This search looked for the shear strain between [1-100] and [0001] that brought the mean nearest-neighbour distance of SiC (R3m) to 1.861 Å, within 0.001 Å, using Tersoff calculations in LAMMPS. Runs were possible only at 0, +1.5, +3 and +4.5 %.

The first run, at +3 %, gave 1.864 Å. Since the result was too high and a single run did not show the direction, 0 % was tried next. The value there was 1.871 Å. A straight line through the last two runs reached the target at about +4.3 %. The nearest available setting was +4.5 %, which gave 1.861 Å. That value was close enough to 1.861 Å, and the search stopped there, having taken three runs.

The table below lists all runs described above, in the order in which they were made.

```
strain (%)  mean nearest-neighbour distance (Å)
3                                         1.864
0                                         1.871
4.5                                       1.861
```